At which pressure does W2N3 (P6_3/mmc) reach a volume per atom of 10.36 Å³, within 0.02 Å³? We determine this by HSE06+D3(BJ) calculations with the unnamed plane-wave code. Keep in mind that calculations are possible at 0, 1.5, 3, 4.5 and 6 GPa and at no other settings.

The first run, at 6 GPa, gives 10.28 Å³.

Known from physics: pressure lowers the volume per atom. With the current value too low, the search moves to 3 GPa and obtains 10.45 Å³.

From a linear estimate through the two most recent runs, the target should lie at about 4.6 GPa. The next run is at 4.5 GPa, the nearest available setting, and gives 10.36 Å³.

With this, the target of 10.36 Å³ is met within the tolerance, and the search stops.

The table below lists every run described above, in the order in which it was made.

```json
[
  {"pressure (GPa)": 6, "volume per atom (Å³)": 10.28},
  {"pressure (GPa)": 3, "volume per atom (Å³)": 10.45},
  {"pressure (GPa)": 4.5, "volume per atom (Å³)": 10.36}
]
```